We are given 15 crystals that contain gallium and need one with a formation energy of −0.4432 eV/atom, to within 0.0800 eV/atom. Candidates are calculated one by one using PBEsol in CP2K. From earlier calculations we already have the volume per atom for every candidate:

| candidate | volume per atom (Å³) |
|---|---|
| Ga3As2P (Cc) | 22.192 |
| GaCuW2O8 (C2/c) | 10.676 |
| MgAlGa3CdO8 (R3m) | 10.961 |
| Al2GaInAs3N (Amm2) | 20.846 |
| Ga2InN3 (Imm2) | 12.848 |
| GaPd5Pb (R3m) | 16.330 |
| La2AlGaNi8 (P-6m2) | 14.579 |
| Ga4Sb3P (Amm2) | 27.036 |
| YGaO3 (R-3c) | 11.059 |
| ScAl2GaS6 (R3) | 18.377 |
| GaGe (I-4m2) | 18.794 |
| GaIn3Sb4 (P-43m) | 33.940 |
| Al5GaN6 (P3m1) | 10.764 |
| AlGaO3 (cubic perovskite) | 9.686 |
| Cs4GaPCl12 (R-3m) | 29.680 |

Since earlier results for crystals that contain gallium show that a larger volume per atom mostly comes with a higher formation energy, the volume per atom serves as a guide.

The first candidate is Al5GaN6, whose formation energy comes out as −1.3551 eV/atom.

Too low, then. Next is GaGe, whose volume per atom of 18.794 Å³ is larger, and it yields 0.0978 eV/atom.

A straight line through the last two results puts the target at a volume per atom of about 15.804 Å³. Of the remaining candidates, GaPd5Pb (16.330 Å³) comes nearest and gives −0.2564 eV/atom.

Drawing a straight line through the last two points suggests a volume per atom of roughly 15.031 Å³. We take La2AlGaNi8, with 14.579 Å³, and obtain −0.3998 eV/atom.

Here we have found the crystal in question, and no further run is needed.